Locating a wanted minimum direct gap among crystals that contain germanium

Among 10 crystals that contain germanium, the search looks for a minimum direct gap of 3.47 eV, within 0.10 eV. Each candidate receives its own calculation with PBEsol in VASP 6.6.1. The geometries rest on a prior relaxation with PBE, a different method from the one used for the values.

The table below gives the known mean atomic mass for all candidates.

| candidate | mean atomic mass (u) |
|---|---|
| SiGeO4 (Cm) | 27.45 |
| SiGeO4 (P2_1/c) | 27.45 |
| HfTi2GeO8 (Imm2) | 39.57 |
| SiGe4 (C2/m) | 63.72 |
| CaGe2O5 (P-1) | 33.17 |
| K2GeAs2 (Ibam) | 60.13 |
| Si3Ge (P3) | 39.22 |
| SiGe5N8 (Pm) | 35.95 |
| Sc2Ge3Te3Se3 (C2/m) | 84.32 |
| Al2SiGeO7 (Cm) | 24.24 |

Earlier results for crystals that contain germanium show that those with a higher mean atomic mass mostly have a smaller minimum direct gap. This guides the choice of candidates.

1. The first result, for CaGe2O5, is 2.38 eV.
2. Too low. A candidate with a lower mean atomic mass follows, namely Al2SiGeO7 at 24.24 u, and yields 3.41 eV.

The crystal therefore fits the target, which ends the search.